Screening crystals that contain chlorine by Fermi velocity

A Fermi velocity of 7.049 ×10⁵ m/s is wanted, within 0.200 ×10⁵ m/s. The candidates are 14 crystals that contain chlorine. Each is calculated in turn, with PBEsol in VASP.

For each candidate, the mean atomic mass is known in advance. The values are as follows.

```
candidate  structure  mean atomic mass (u)
BaHfPCl          R3m                    96
FeNiSbCl        P3m1                    68
AuSbAsCl         R3m                   107
TiHClO          Pmm2                    25
Cu2NCl          P3m1                    44
AuBiAsCl         R3m                   129
Cu2AsCl         P3m1                    59
Bi2SbCl         R-3m                   144
Sn2NCl         P-4m2                    72
SnPbSbCl        Amm2                   121
Fe2AsCl        P-6m2                    56
Fe2AsCl          R3m                    56
LaLuPCl          R3m                    95
ZnCdAsCl       P-6m2                    72
```

It has been found for crystals that contain chlorine that, where the mean atomic mass is higher, the Fermi velocity is mostly higher as well. This guides the search. A first calculation is made for BaHfPCl. It gives 3.131 ×10⁵ m/s. The result is too low. A higher mean atomic mass is therefore sought. Bi2SbCl is chosen (144 u), and it gives 6.966 ×10⁵ m/s. With this crystal, the search is complete after two runs.